This brief searches 14 crystals of space group R3 for a lattice parameter c of 22.17 Å within 0.07 Å. Candidates are calculated one by one with Stillinger-Weber in LAMMPS.

Listed below is the mean atomic mass of each candidate, known beforehand.

| candidate | mean atomic mass (u) |
|---|---|
| Cd6Se5S | 92 |
| Hg6Se5S | 136 |
| ZnCd5Te6 | 116 |
| ZnCd5Se4S2 | 84 |
| Zn6TeSeS4 | 61 |
| ZnCd5S6 | 68 |
| Zn3Se2S | 64 |
| Cd6TeSeS4 | 84 |
| Cd6TeSe5 | 100 |
| Zn3TeS2 | 65 |
| Zn5CdSe4S2 | 68 |
| ZnCd5Se6 | 92 |
| Zn2CdS3 | 57 |
| Cd3Se2S | 88 |

Earlier results suggest that, within crystals of space group R3, the lattice parameter c is mostly larger where the mean atomic mass is higher. This informs the next choice.

The search starts with Zn5CdSe4S2, which gives 19.61 Å. That is too low. The next candidate has a higher mean atomic mass: ZnCd5Te6 (116 u), which gives 22.22 Å. The result is close enough to the target, and the search among crystals stops here.